A search among palladium-doped crystals that contain oxygen for a given change in volume per atom

It is asked which of 12 palladium-doped crystals that contain oxygen has a change in volume per atom of 2.29 %, within 0.10 %. The change in volume per atom is calculated with r2SCAN in VASP for one candidate at a time.

Values of the distance to the site's neighbours are available from earlier calculations for all candidates and are summarised in the following table.

| candidate | crystal structure | defect | mean distance to neighbours (Å) |
|---|---|---|---|
| LiTaO3 | R3c | Pd-doped, cell of 40 atoms | 2.340 |
| Ba6Ni5O15 | R32 | Pd-doped, cell of 26 atoms | 2.015 |
| ZnO | zinc blende | Pd-doped, cell of 32 atoms | 2.154 |
| TiO2 | Pbcn | Pd-doped, cell of 24 atoms | 1.997 |
| TiGeO4 | Cmmm | Pd-doped, cell of 24 atoms | 1.983 |
| SrTiO3 | cubic perovskite | Pd-doped, cell of 40 atoms | 1.977 |
| Bi2SeO2 | I4/mmm | Pd-doped, cell of 25 atoms | 2.528 |
| HfTiO4 | Pmma | Pd-doped, cell of 24 atoms | 2.008 |
| LiNbO3 | R3c | Pd-doped, cell of 40 atoms | 1.989 |
| Ti2GaCuO6 | R3 | Pd-doped, cell of 40 atoms | 2.196 |
| HfSn3O8 | Pmmm | Pd-doped, cell of 24 atoms | 2.021 |
| Ta2O5 | Cmmm | Pd-doped, cell of 28 atoms | 1.966 |

The choice is guided by a trend seen in earlier results for palladium-doped crystals that contain oxygen: among them, a larger distance to the site's neighbours mostly goes with a larger change in volume per atom. The calculation is first performed for Pd-doped Ba6Ni5O15, yielding a change in volume per atom of 2.13 %. This result is too low, so a crystal with a larger distance to the site's neighbours is taken next: Pd-doped HfSn3O8, with a distance to the site's neighbours of 2.021 Å. It gives -1.52 %. Against the expectation from the rule of thumb, the value for Pd-doped HfSn3O8 lies further from the target. It follows that the distance to the site's neighbours is not all that matters, and further candidates are examined. Since the value falls short of the target, a candidate with a larger distance to the site's neighbours is chosen, namely Pd-doped Bi2SeO2 (2.528 Å). The calculation yields 4.01 %. A straight line through the last two points meets the target at a distance to the site's neighbours of about 2.370 Å. The candidate nearest to this among those left is Pd-doped LiTaO3 (2.340 Å), which gives 2.33 %. The result lies within the tolerance of the target, so this is the crystal that was looked for, and the search is concluded after four runs.